### Solution sheet: pressure and the effective hole mass of KMg4As2P (P4/mmm)

We look for the pressure that brings the effective hole mass of KMg4As2P (P4/mmm) to 0.686 mₑ. A deviation of 0.004 mₑ is allowed. The method is GLLB-SC, in GPAW 26.7.0. The structures come from an earlier relaxation with HSE06. Runs are possible only at 0, 1, 2 and 3 GPa.

At 2 GPa, the first run gives 0.657 mₑ. Too low, and one run gives no direction. A second run follows at 3 GPa. It gives 0.634 mₑ. Draw a straight line through the last two results. It meets the target near 0.7 GPa. So the next run is at 1 GPa, which gives 0.684 mₑ. The result is close enough to 0.686 mₑ. The search ends after three runs.